**Dependence of the minimum direct gap of Sc2AlIn3N6 (P1) on pressure**

The aim is to find the pressure for which Sc2AlIn3N6 (P1) has a minimum direct gap of 1.86 eV, to within 0.01 eV. Calculations with PBEsol, carried out in SIESTA 5.4.2, serve this purpose. Results can be obtained at 0, 2.5, 5 and 7.5 GPa, and at no other settings.

The search begins at 0 GPa, where the result is 1.80 eV. A result below the target at the outermost setting leaves only one direction open for the search. The calculation proceeds to 2.5 GPa, which gives 1.86 eV. This agrees with the target within the tolerance, so no further calculation is required.